Which of 13 crystals that contain silver has a bulk modulus of 130.96 GPa, within 8.00 GPa? To find out, the bulk modulus is calculated with PBEsol in the unnamed plane-wave code, one candidate at a time. Earlier calculations supply one number per candidate, the formation energy:

\begin{tabular}{lrr}
\hline
candidate & structure & formation energy (eV/atom) \\
\hline
Cd2Ag3BiO6 & C2/m & -0.69 \\
TiAl5AgMo & P4/mmm & -0.24 \\
AgInTe2 & R3m & -0.17 \\
Zr4AgAu & P4/mmm & -0.28 \\
Ca3Ag3SbP2 & P-62m & -0.76 \\
KMnAgCl6 & P312 & -1.06 \\
In5Ag & P4/mmm & 0.00 \\
AgPtW2 & Pmm2 & 0.20 \\
Ag7AuSn & Imm2 & -0.04 \\
NiAgRu2 & P4/mmm & 0.51 \\
CuAg2PS4 & I-4 & -0.24 \\
MgAg2SnTe3S & Cc & -0.32 \\
AlCuAg2 & Pmm2 & -0.07 \\
\hline
\end{tabular}

The search is guided by earlier results for crystals that contain silver, in which a higher formation energy usually came with a higher bulk modulus. The search starts with Zr4AgAu, whose bulk modulus turns out to be 122.10 GPa. That is too low, so the next candidate should have a higher formation energy: TiAl5AgMo, at -0.24 eV/atom. It gives 128.31 GPa. This is the crystal the search was looking for, found after two runs.